### Matching a wanted band gap within crystals that contain beryllium

Which of 8 crystals that contain beryllium has a band gap of 2.34 eV, within 0.09 eV? Candidates are calculated one at a time, using r2SCAN in the unnamed code.

Earlier calculations supply the volume per atom for each candidate. The table below gives them.

```
candidate    structure  volume per atom (Å³)
Be3C2             R-3m                   6.9
Be5Te               P3                  16.2
MgBe2Te3          P3m1                  26.1
Be3C2            P-3m1                   7.1
BeBr2            Fm-3m                  22.6
LaBeAsO         P4/nmm                  17.5
BeSe       zinc blende                  17.2
Cr3Be       Cu3Au type                  10.6
```

For crystals that contain beryllium, volume per atom and band gap tend to rise together. Earlier results show a larger volume per atom mostly paired with a larger band gap. This steers the choice.

The first candidate is Be5Te. Its band gap comes out at 0.23 eV.

The value lies below the target. A candidate with a larger volume per atom is needed. MgBe2Te3, at 26.1 Å³, gives 2.30 eV.

The result for MgBe2Te3 is 2.30 eV, which meets the target. The search is done.